The formation energy is to be -1.700 eV/atom, within 0.100 eV/atom, for one of 12 crystals that contain titanium. Candidates are calculated singly with LDA, using SIESTA 5.4.2.

Earlier calculations give the mean nearest-neighbour distance of each candidate, listed below.

```
candidate	mean nearest-neighbour distance (Å)
TiPdSiGe (Pmn2_1)	2.5216
TiNbSi2 (Cmmm)	2.5484
TiW3Te3Se5 (P3m1)	2.6021
TiCoSiGe (Pmn2_1)	2.3772
TiVW (Imma)	2.6541
TiNb7N8 (P2/m)	2.1478
Hf3Ti5Si8 (Pmm2)	2.5893
TiMoCN (Cm)	2.0179
TiSiO4 (F-43m)	1.6478
TiSi2 (Fddd)	2.5095
HfTiSi4C6 (P3m1)	1.9187
Hf3TiO8 (Cmmm)	2.1101
```

We are guided by earlier results for crystals that contain titanium: where the mean nearest-neighbour distance is larger, the formation energy is mostly higher as well. We begin with TiW3Te3Se5, which gives -0.441 eV/atom. Above target, so the next candidate has a smaller mean nearest-neighbour distance. This is TiNb7N8, at 2.1478 Å, giving -1.752 eV/atom. This crystal therefore meets the requirement, which ends the search.